**A hunt through crystals of space group P3m1 that contain nitrogen for a given maximum zone-centre phonon frequency without LO shift**

Which of 13 crystals of space group P3m1 that contain nitrogen has a maximum zone-centre phonon frequency without LO shift of 1161.30 cm⁻¹, within 30.00 cm⁻¹? We calculate the maximum zone-centre phonon frequency without LO shift of one candidate at a time with SevenNet-0 in SevenNet 0.13.0. The mean atomic mass of every candidate is already known, as the table below lists.

\begin{tabular}{lr}
\hline
candidate & mean atomic mass (u) \\
\hline
AlB3Sb2N2 & 41.4 \\
In2PN & 68.7 \\
MgHfN2 & 57.7 \\
Hf2TiCN2 & 74.1 \\
MgHgNF & 64.5 \\
ScAl4BN6 & 20.6 \\
VW7N8 & 90.6 \\
HfWN & 125.4 \\
InBPN & 42.7 \\
AlGaInN3 & 42.3 \\
YAl4BN6 & 24.3 \\
YScN2 & 40.5 \\
HfNb2V3N6 & 50.1 \\
\hline
\end{tabular}

Earlier results for crystals of space group P3m1 that contain nitrogen show that those with a higher mean atomic mass mostly have a lower maximum zone-centre phonon frequency without LO shift. This trend guides the choice of candidates.

YScN2 goes first, with a maximum zone-centre phonon frequency without LO shift of 495.62 cm⁻¹. To raise the value, we try ScAl4BN6, with a mean atomic mass of 20.6 u, which is lower. It returns 1244.20 cm⁻¹. A linear estimate places the target at a mean atomic mass of about 22.8 u. The candidate nearest to that is YAl4BN6, at 24.3 u, and it gives 1152.84 cm⁻¹. With that, the search finds its crystal and ends.